Target: a work function of 4.974 eV for TiTe2 (single layer), within 0.006 eV. Setting: biaxial strain in its plane. Method: r2SCAN in GPAW 26.7.0. All geometries had been optimized with PBE before this work. Calculations are available only at 0, +1.2, +2.4 and +3.6 %.

At 0 %, the result is 4.938 eV. The search began at an end of the available settings. That result falls short of the target. The next candidate is +1.2 %, on the only side left. It yields 4.977 eV.

This value is close enough to 4.974 eV. The search is complete after two runs. An interpolation between the runs places exactly 4.974 eV at about +1.11 %.